Using Quantum ESPRESSO at the PBEsol level, we searched for the biaxial strain in the (11-20) plane giving AlBP2 (P3m1) a volume per atom of 15.532 Å³, within 0.020 Å³. Calculations can only be run at the following settings: -1, -0.5, 0, +0.5 and +1 %.

At 0 % the result is 15.757 Å³. The current value is too high. As stretching a crystal usually gives it more volume, -1 % is the sensible next step, and it gives 15.521 Å³. This is close enough to 15.532 Å³, and the search ends after two runs. Interpolated between the runs, -0.953 % would give 15.532 Å³ exactly.